**Volume per atom of AlNi (CsCl type) versus share of Al replaced by In: search for a target value**

The aim is to find the share of Al replaced by In at which the volume per atom of AlNi (CsCl type) reaches 13.01 Å³, within 0.20 Å³. Calculations with PBEsol in Quantum ESPRESSO are used. Calculations are available only at 0, 33.3, 66.7 and 100 %.

At 0 %, the first run yields 11.73 Å³. With the value of the first run too low at the extreme setting, the search can proceed in one direction only. It continues with 66.7 %, giving 13.95 Å³. Fitting a straight line to the last two runs puts the target near 38 %. At 33.3 %, the nearest available setting, the result is 12.91 Å³. This is within tolerance of the target, 13.01 Å³, and the search ends after three runs.